# Finding the biaxial strain in the (0001) plane that gives WTeS (R3m) the wanted mean nearest-neighbour distance

At which biaxial strain in the (0001) plane does the mean nearest-neighbour distance of WTeS (R3m) reach 2.528 Å, within 0.001 Å? I ran PET-OMat-S+D3(BJ) calculations in UPET to find out. For this check, the available settings are -0.5, 0, +0.5 and +1 %, so the answer has to come from one of those.

First run at 0 %: 2.525 Å.

The value so far is too low. Since stretching a crystal usually moves its atoms apart, the next run goes to +1 %, which gives 2.531 Å.

Drawing a straight line through the last two results puts the target near +0.50 %. I ran the nearest setting, +0.5 %, and got 2.528 Å.

This one is inside the tolerance, and the search ends with three runs.

Below is the full list of runs, in the order I made them.

| strain (%) | mean nearest-neighbour distance (Å) |
|---|---|
| 0 | 2.525 |
| 1 | 2.531 |
| 0.5 | 2.528 |